**Which thickness of a film with (001) faces yields the wanted surface energy in TiO2 (rutile)**

The goal is the thickness of a film with (001) faces at which TiO2 (rutile) has a surface energy of 1.374 J/m², to within 0.010 J/m². Each run uses LDA in VASP. Calculations can be done for 5.8, 8.8, 11.7 and 14.6 Å and for no other setting.

Start at 8.8 Å. This gives 1.525 J/m².

That is too high. One run does not show which way to go, so we try 14.6 Å. This gives 1.631 J/m².

The last step went the wrong way. So we try 5.8 Å, on the other side, and get 1.377 J/m².

Close enough to the target of 1.374 J/m². The search ends after three runs.